Task: find the pressure at which the lattice parameter a of CaMg2HgO4 (R3m) reaches 3.070 Å, within 0.005 Å. Calculations with PBE+D3(BJ) in VASP answer this. The available settings are limited to 0, 5, 10, 15 and 20 GPa. No other values can be run.

The search begins at 0 GPa, with a result of 3.192 Å. The value is too high. Since pressure usually shortens the lattice parameters, the next run uses 10 GPa, which gives 3.118 Å. A straight line through the last two runs reaches the target near 16.5 GPa. The nearest available setting, 15 GPa, gives 3.087 Å. From a straight line through the last two points, the target lies near 17.7 GPa. At 20 GPa, the nearest setting, the result is 3.060 Å. Look at 15 GPa and 20 GPa. No other setting lies between them. The target of 3.070 Å falls between their results. But both results miss the tolerance. So the search ends with 20 GPa as the closest, at 3.060 Å. Drawing a straight line between the two results gives about 18.1 GPa.

For reference, the runs described above are tabulated below in chronological order.

```
pressure (GPa)  a (Å)
0               3.192
10              3.118
15              3.087
20              3.060
```